# Which biaxial strain in the (010) plane gives AlGa3O6 (Cm) the wanted minimum direct gap

This search looks for the biaxial strain in the (010) plane that gives AlGa3O6 (Cm) a minimum direct gap of 2.78 eV, within 0.01 eV. Each run is a calculation with PBEsol in SIESTA. The calculations could be run only at -2.25, -1.5, -0.75 and 0 %.

We start at -2.25 %. The result is 2.82 eV. The first result, from an end of the range, was too high. All remaining settings lie on one side of it. The next choice is -0.75 %. That run returns 2.72 eV.

The last two runs define a straight line. It hits the target at roughly -1.65 %. At -1.5 %, the nearest setting, the value is 2.78 eV. This meets the target closely enough, and the search ends.

For reference, the following table collects each run from the text in its original order.

| strain (%) | minimum direct gap (eV) |
|---|---|
| -2.25 | 2.82 |
| -0.75 | 2.72 |
| -1.5 | 2.78 |